### Tuning the minimum direct gap of YNbO4 (Cmmm) by pressure

Aim of this experiment: find the pressure that brings the minimum direct gap of YNbO4 (Cmmm) to 2.433 eV (tolerance 0.004 eV). Method: PBE, as implemented in VASP 6.6.1. For this question, only the settings 0, 2.5, 5 and 7.5 GPa are open to us in the runs.

We begin with 0 GPa, which yields 2.403 eV.

The first run used a setting at one end of the available range, and its result came out too low. Only settings on one side are left to try, so the next run uses 2.5 GPa. It gives 2.432 eV. That is close enough to the target, and no further run is needed.